Target: a transverse strain of -0.24 % for Ge (diamond), within 0.05 %. Variable: strain along [001] under uniaxial stress. Method: PBE in CP2K. Only the following settings are available: -2, -1, +1 and +2 %.

A first calculation at -1 % yields 0.28 %. Because a crystal that is stretched in one direction usually shrinks across it and the current value is too high, the next setting to try is +2 %. This yields -0.50 %. By a linear estimate the target lies near +1.0 %. The nearest setting available is +1 %. Result: -0.26 %. At +1 %, -0.26 %. The target of -0.24 % is reached.